We want to find the biaxial strain in the (001) plane at which the mean nearest-neighbour distance of Si3Ge3N8 (Pm) reaches 1.7611 Å, within 0.0006 Å. We answer this with calculations using MACE-MPA-0 in MACE 0.3.16. Only the following settings are possible for the runs: -2.25, -1.5, -0.75 and 0 %.

At 0 %, the first run gives 1.7694 Å. It is known that stretching a crystal usually moves its atoms apart. The current value is too high, so the next setting was -0.75 %. This run gave 1.7653 Å.

Fitting a straight line to the last two runs, we expect the target at about -1.52 %. We run at -1.5 %, as close as we can get. The result is 1.7614 Å. This is within the tolerance of the target, so the search ends.